Progress on screening crystals of space group Cm by minimum direct gap

We have 12 crystals of space group Cm and want one whose minimum direct gap is 4.059 eV, give or take 0.100 eV. The minimum direct gap is calculated with r2SCAN in VASP, one candidate at a time. For the geometry, we relied on structures relaxed earlier with PBE.

The table gives the known mean atomic mass of each candidate.

<table>
<tr><th>candidate</th><th>mean atomic mass (u)</th></tr>
<tr><td>Sc2AlGa3N6</td><td>34.2</td></tr>
<tr><td>Al6SbAs4P</td><td>51.2</td></tr>
<tr><td>AlGaO3</td><td>28.9</td></tr>
<tr><td>LuAlGa2O6</td><td>43.7</td></tr>
<tr><td>LaAlO3</td><td>42.8</td></tr>
<tr><td>MgZn2O3</td><td>33.8</td></tr>
<tr><td>ScAl2N3</td><td>23.5</td></tr>
<tr><td>SnPb2SeS2</td><td>112.7</td></tr>
<tr><td>MgZnO2</td><td>30.4</td></tr>
<tr><td>CuAgN2O4</td><td>32.9</td></tr>
<tr><td>Y2ScInN4</td><td>49.2</td></tr>
<tr><td>GaIn3O6</td><td>51.0</td></tr>
</table>

Earlier results for crystals of space group Cm show that those with a higher mean atomic mass mostly have a smaller minimum direct gap. We use this to guide the choice. Starting with Y2ScInN4, we get a minimum direct gap of 1.754 eV. That is too low, so we moved to a crystal with a lower mean atomic mass: AlGaO3, at 28.9 u. It gives 3.756 eV. Drawing a straight line through the two latest results, the target should sit at a mean atomic mass of roughly 25.8 u. Among those left, ScAl2N3 is nearest at 23.5 u. Its result is 4.067 eV. With that, we have found the crystal we wanted, and no further candidates need checking.